The aim is to find, among 13 crystals of space group R-3m, one with an elastic constant C13 of 40.39 GPa, within 5.00 GPa. Candidates are calculated one after the other with MACE-MPA-0 in MACE.

The table lists the mean nearest-neighbour distance of every candidate, taken from earlier calculations.

\begin{tabular}{lr}
\hline
candidate & mean nearest-neighbour distance (Å) \\
\hline
TiSi5N8 & 1.837 \\
Ti2Co3Ag & 2.548 \\
Lu2BiAs & 2.925 \\
Ta2Al3Pt & 2.636 \\
CaZnO2 & 2.265 \\
ZnPb3Se4 & 2.968 \\
LaZrN2 & 2.387 \\
Mg2BiBr & 2.968 \\
ZrSn3S8 & 2.596 \\
FeNiSi4 & 2.325 \\
Pb5SeS4 & 3.023 \\
CsRbH2 & 3.060 \\
MnFe2Co & 2.485 \\
\hline
\end{tabular}

The choice of the next candidate follows a trend from earlier results for crystals of space group R-3m: where the mean nearest-neighbour distance is larger, the elastic constant C13 is mostly lower.

1. Run 1: CaZnO2, with an elastic constant C13 of 79.93 GPa.
2. The result exceeds the target. Next comes Ti2Co3Ag, whose mean nearest-neighbour distance is larger at 2.548 Å. Result: 98.17 GPa.
3. With Ti2Co3Ag, the value moved away from the target instead of toward it. The mean nearest-neighbour distance is only a rough guide. The search proceeds. Since the value is above the target, the search moves to a larger mean nearest-neighbour distance. Pb5SeS4, at 3.023 Å, yields 38.13 GPa.

The search ends with this crystal.